In this section I look for the biaxial strain in the (10-10) plane that brings the volume per atom of SiGe (wurtzite) to 22.7 Å³, within 0.1 Å³, with calculations done in CP2K at the PBE level. Only the settings 0, +0.8, +1.6 and +2.4 % were available for the runs.

I started with a run at 0 %, which gives 22.1 Å³. Physics gives a clear hint here: stretching a crystal usually gives it more volume. With the value too low, the next setting to try was +1.6 %, and it produced 22.7 Å³. Since this result lies within the tolerance, the search was complete after two runs.